You wanted to know what thickness of a film with (010) faces brings the minimum direct gap of GaCuSeS (Cc) to 1.26 eV, give or take 0.06 eV. I ran PBE calculations in VASP to find out. Bear in mind that the structures were relaxed with a different method, PBEsol, before these runs. The set-up only allows runs at 3.8, 7.7, 11.5 and 15.4 Å, so I can't check any intermediate values.

Starting at 11.5 Å, I obtained 1.10 eV. This falls short of the target. With only one point it is unclear in which direction to move, so the next run was at 3.8 Å, which gave 2.08 eV. Since the target falls between what 3.8 Å and 11.5 Å gave, I did a run at 7.7 Å, which lies between the two, and got 1.25 eV. That falls within the tolerance, so no further runs were needed.